**Density of ScInN2 (R-3m) as a function of biaxial strain in the (10-10) plane**

For ScInN2 (R-3m), the question is which biaxial strain in the (10-10) plane gives a density of 6.550 g/cm³ within 0.020 g/cm³. Each run is a MACE-MPA-0 calculation in MACE. The entries for this crystal cover -2, -1, 0, +1 and +2 % and no other settings.

A first calculation at 0 % yields 6.405 g/cm³. The last result is too low. As stretching a crystal usually lowers its density, the next candidate is -2 %, whose run gives 6.586 g/cm³.

The target lies between the results at -2 % and 0 %, so -1 % is next. It gives 6.496 g/cm³. Between the neighbouring settings -2 % and -1 %, the result crosses the target of 6.550 g/cm³, but both values miss the tolerance. Closest is -2 %, giving 6.586 g/cm³. A straight line through the two results meets the target at roughly -1.6 %.